### Biaxial strain in the (11-20) plane required for a given mean nearest-neighbour distance of ZrN (NiAs type)

This memo describes a search for the biaxial strain in the (11-20) plane at which ZrN (NiAs type) has a mean nearest-neighbour distance of 2.2444 Å, with a tolerance of 0.0020 Å. The calculations use PBEsol in VASP. Only the following settings can be evaluated: -1.5, -1, -0.5 and 0 %.

The search begins at 0 %, which gives 2.2780 Å. The value so far is too high. Since stretching a crystal usually moves its atoms apart, the next run uses -0.5 %, which gives 2.2661 Å. From a straight line through the previous two points, the target should be reached at roughly -1.41 %. The next run, at -1.5 %, gives 2.2431 Å. This is within the tolerance of the target, and the search ends.